## Search for a target formation energy among crystals that contain bismuth

Calculations with PBE in CP2K, made for one candidate at a time, are used to identify which of 11 crystals that contain bismuth has a formation energy of -0.39 eV/atom, within 0.07 eV/atom. The mean atomic mass is already known for every candidate and is listed below.

```
candidate	structure	mean atomic mass (u)
Au7Pd3Sn2Bi3	P3m1	170.83
GaBiO3	R32	65.34
BaBiO3	Fm-3m	78.86
MgScBiSb	P4/nmm	100.00
LiBiTe2	R3m	117.78
In5BiSb4	R3m	127.01
BiFeO3	R3c	62.56
Ga2In2BiP3	Cm	83.87
TaBi2SbO8	Cm	70.72
TiAlRuBiO6	R3	48.09
KHf2BiO6	Amm2	70.11
```

Among crystals that contain bismuth, a higher mean atomic mass has mostly gone with a higher formation energy in earlier results. The choice of candidate follows this. Calculation begins with In5BiSb4, which gives -0.08 eV/atom. The value is above the target. Moving to a lower mean atomic mass, the search turns to LiBiTe2 (117.78 u), which gives -0.40 eV/atom. Since its value falls within the tolerance, this crystal is the one sought.